The question is which biaxial strain in the (010) plane brings the mean nearest-neighbour distance of ZrNb3O8 (Cmmm) to 2.178 Å, within 0.002 Å. It is answered with r2SCAN in VASP. Values are available at 0, +1.2, +2.4 and +3.6 %. Other settings have no entries.

First run: at 0 %, 2.154 Å. The last value was too low. It is known that stretching a crystal usually moves its atoms apart. The next run therefore uses +2.4 %, and the result is 2.177 Å. This matches the target of 2.178 Å within the tolerance. The search stops after two runs.